Among 11 crystals that contain antimony, I looked for one with a minimum direct gap of 2.4 eV, within 0.1 eV. I calculated the minimum direct gap with LAK in VASP, one candidate at a time. The structures used here had already been relaxed with r2SCAN.

I already had the mean atomic mass of each candidate. The list follows.

| candidate | mean atomic mass (u) |
|---|---|
| ScSbO4 (I-4) | 38 |
| FeSbO2F2 (C2/c) | 41 |
| Ga5InSbAs5 (P3m1) | 80 |
| Al4GaSb5 (Imm2) | 79 |
| Al4Sb3As (Amm2) | 69 |
| K2NbSbO6 (Pmm2) | 39 |
| AlInSbP (P3m1) | 74 |
| TaSbO5 (I4mm) | 55 |
| Al3InSb2P2 (R3m) | 63 |
| In3SbAsP (Cm) | 95 |
| Ga5SbAs3P (Cm) | 73 |

Among crystals that contain antimony, the earlier calculations mostly pair a higher mean atomic mass with a smaller minimum direct gap. I applied this rule only to crystals that contain antimony when choosing the next candidate. I calculated Ga5InSbAs5 first. The result was 0.4 eV. That is too low, so I moved to a crystal with a lower mean atomic mass: FeSbO2F2, at 41 u. It gave 1.2 eV. Too low. I picked ScSbO4 next, with a lower mean atomic mass of 38 u, and obtained 4.2 eV. To bring the value down, I turned to a crystal with a higher mean atomic mass. That was K2NbSbO6, at 39 u, which gave 2.5 eV. Since this result is within the tolerance, I stopped here. This is the crystal the search was for.